We have 11 films with (11-20) faces, and we want to find one with a surface energy of 2.952 J/m², within 0.100 J/m². The surface energy is calculated with PBE in the unnamed plane-wave code, one candidate at a time. The following table gives one value per candidate: its mean nearest-neighbour distance, as found in earlier calculations.

<table>
<tr><th>candidate</th><th>crystal structure</th><th>film</th><th>mean nearest-neighbour distance (Å)</th></tr>
<tr><td>GaInAs2(11-20)</td><td>R3m</td><td>4.2 Å</td><td>2.49</td></tr>
<tr><td>HfTiCN(11-20)</td><td>R3m</td><td>6.3 Å</td><td>2.04</td></tr>
<tr><td>ScInO3(11-20)</td><td>R3c</td><td>5.5 Å</td><td>2.04</td></tr>
<tr><td>ZrHfCN(11-20)</td><td>R3m</td><td>9.8 Å</td><td>2.21</td></tr>
<tr><td>K4ZnP2(11-20)</td><td>R-3m</td><td>11.3 Å</td><td>2.79</td></tr>
<tr><td>Zn2Hg3Te3Se2(11-20)</td><td>R3m</td><td>4.5 Å</td><td>2.60</td></tr>
<tr><td>AlBPN(11-20)</td><td>P3m1</td><td>6.3 Å</td><td>1.70</td></tr>
<tr><td>K4ZnSeC(11-20)</td><td>R3m</td><td>11.1 Å</td><td>2.59</td></tr>
<tr><td>Nb3VC2(11-20)</td><td>P3m1</td><td>6.2 Å</td><td>2.07</td></tr>
<tr><td>CuBi(11-20)</td><td>NiAs type</td><td>6.6 Å</td><td>2.69</td></tr>
<tr><td>WN(11-20)</td><td>WC type</td><td>7.2 Å</td><td>2.14</td></tr>
</table>

Let us use what is already known about films with (11-20) faces. For these crystals, earlier results show that a larger mean nearest-neighbour distance mostly comes with a lower surface energy, and this helps us decide which candidate to try.

Our first choice is CuBi(11-20), and the calculation gives 0.585 J/m².

Since the value is too low, a crystal with a smaller mean nearest-neighbour distance is chosen next. This is HfTiCN(11-20), with 2.04 Å, and it gives 2.990 J/m².

We can stop here: this crystal meets the target of 2.952 J/m².